Problem: at which biaxial strain in the (001) plane does the mean nearest-neighbour distance of BAs (zinc blende) reach 2.059 Å, within 0.001 Å? We answer this with calculations using PBEsol in GPAW. Only the settings -2.4, -1.6, -0.8 and 0 % are available for the calculations.

The first run is at 0 %. It gives 2.067 Å. Physics helps here: stretching a crystal usually moves its atoms apart. The current value is too high. So we move to -1.6 %. Its result is 2.051 Å. A linear estimate from the last two runs gives about -0.80 %. The nearest setting we can use is -0.8 %. There the value is 2.059 Å. This is within the tolerance. The search ends here.